Screening crystals that contain antimony by longitudinal speed of sound

This search goes through 10 crystals that contain antimony looking for a longitudinal speed of sound of 4.03 km/s within 0.02 km/s. The longitudinal speed of sound of each candidate comes from a separate PET-OMat-S calculation in UPET 0.3.1. We already have the mean atomic mass of all candidates. Here it is:

| candidate | structure | mean atomic mass (u) |
|---|---|---|
| Ga2InSbN2 | I-4m2 | 67 |
| LuPdSb | half-Heusler | 134 |
| In2SbP | R3m | 96 |
| Mg3SbAs | Cmme | 54 |
| Al2Ga3In4BSb10 | C2 | 98 |
| InSbAsN | P3m1 | 81 |
| In2Ni3Cu3Sb2 | Pmm2 | 84 |
| Fe3Sb | Cu3Au type | 72 |
| Zn2Ge2Sb3P | C2 | 84 |
| Ga5Sb4As | R3m | 91 |

The search draws on a trend seen in earlier results for crystals that contain antimony: a higher mean atomic mass mostly comes with a lower longitudinal speed of sound. To begin, we calculate Fe3Sb and obtain 4.32 km/s. Above target. Going to a higher mean atomic mass, we calculate Ga5Sb4As (91 u) and get 4.03 km/s. That matches 4.03 km/s within the tolerance, so this crystal is the one, found after two runs.